The aim is a density of 14.188 g/cm³ (tolerance 0.030 g/cm³) for TaW2MoN4 (P-3m1), to be reached by adjusting the biaxial strain in the (0001) plane. All runs are carried out with VASP at the r2SCAN level. Calculations are available only at the settings -2.4, -1.6, -0.8 and 0 %.

The search is begun at -1.6 %, where 14.515 g/cm³ is found.

Because stretching a crystal usually lowers its density, a value that is too high indicates on which side the search should continue. Accordingly, 0 % is tried next, and 14.184 g/cm³ is obtained.

The tolerance is met, and no further runs are needed. In all, two runs were made.

From interpolation between the runs, about -0.019 % is estimated for exactly 14.188 g/cm³.